Identification of a crystal with the required electron affinity among films that contain oxygen

The search covers 14 films that contain oxygen, with a target electron affinity of 4.54 eV and a tolerance of 0.10 eV. Calculations are made with PBE+D3(BJ) in GPAW, one candidate at a time. The crystal structures were relaxed with PBE before these calculations.

Earlier calculations give the following values of band gap for the candidates.

\begin{tabular}{lrrr}
\hline
candidate & crystal structure & film & band gap (eV) \\
\hline
AlInO3(001) & C2/m & 17.6 Å & 0.87 \\
Ga2O3(0001) & R-3c & 9.1 Å & 2.63 \\
BAsO4(100) & I-4 & 6.9 Å & 3.34 \\
Be3Se2O(11-20) & – & 11 Å, O at the surface & 3.17 \\
Ge2N2O(010) & Cmc2\_1 & 5.8 Å & 1.61 \\
Al2O3(100) & C2/m & 17.4 Å & 4.28 \\
GeSnO4(010) & P2\_1/c & 9.4 Å & 1.50 \\
SiO2(001) & rutile & 6.7 Å & 2.35 \\
Si2SeO3(0001) & – & 7 Å, Se at the surface & 2.48 \\
SnO2(001) & rutile & 9.7 Å & 0.28 \\
GaInO3(0001) & R-3 & 19.1 Å & 1.53 \\
ZnCdO2(11-20) & P3m1 & 3.4 Å & 1.53 \\
SnSiO4(010) & Cmmm & 6.5 Å & 1.53 \\
Ge3SeO5(001) & – & 11 Å, Se at the surface & 1.25 \\
\hline
\end{tabular}

In choosing among the candidates, use is made of the observation that, for films that contain oxygen, a larger band gap mostly goes with a smaller electron affinity. An electron affinity of 5.97 eV is obtained for SnO2(001), the first candidate. The result is too high. GeSnO4(010), whose band gap is larger at 1.50 eV, follows and gives 6.47 eV. GeSnO4(010) does not follow the rule of thumb, as its result moved away from the target. The band gap thus does not account for everything, and the search is continued. Since the value is too high, BAsO4(100) is calculated next for its larger band gap of 3.34 eV. The result is 3.70 eV. The linear estimate based on the last two results is a band gap of 2.78 eV. Ga2O3(0001), with 2.63 eV, is the closest candidate left, and 4.21 eV is obtained. A straight line through the last two points meets the target at a band gap of about 2.17 eV. The nearest remaining crystal is SiO2(001) (2.35 eV), which gives 4.55 eV. With five runs made in total, this crystal is identified as the one sought.